Among 14 crystals that contain tantalum, I looked for one with a bulk modulus of 323.1 GPa, give or take 8.0 GPa. Each candidate was calculated separately with PBEsol in the unnamed code.

Here is the formation energy for each candidate, taken from earlier calculations:

```
candidate,formation energy (eV/atom)
Hf2Ta3 (C2/m),0.1099
TaMoN2 (P-6m2),-0.8706
Ti3TaSi2Ge2 (Pmmm),-0.4732
TaRh (P4/mmm),-0.4797
TaMo3CN3 (P3m1),-0.2502
Ti3TaCN3 (P-6m2),-1.3445
Ta5NbN6 (P-62m),-1.2637
TaRh (P4/nmm),-0.4011
TaNi (P4/nmm),-0.2553
TaPt (P4/mmm),-0.6678
TaIr (P4/mmm),-0.5878
TiTaV2Si4 (Pmm2),-0.4294
Ti3TaSi4 (Pmm2),-0.5233
TaNb2CN2 (Amm2),-1.0036
```

What helps here is that, in earlier results for crystals that contain tantalum, a higher formation energy has mostly come with a lower bulk modulus. So the formation energy can guide which one to check.

The first candidate is TaIr, and its bulk modulus comes out at 299.1 GPa.

Too low means going to a lower formation energy. For TaPt (formation energy −0.6678 eV/atom) the result is 272.4 GPa.

TaPt went in the opposite direction to what the formation energy suggested, so the formation energy is only a rough guide. Since the result is below the target, I picked a crystal with a lower formation energy, TaNb2CN2 with −1.0036 eV/atom, and got 327.0 GPa.

This crystal fits 323.1 GPa, which means the search is over after three runs.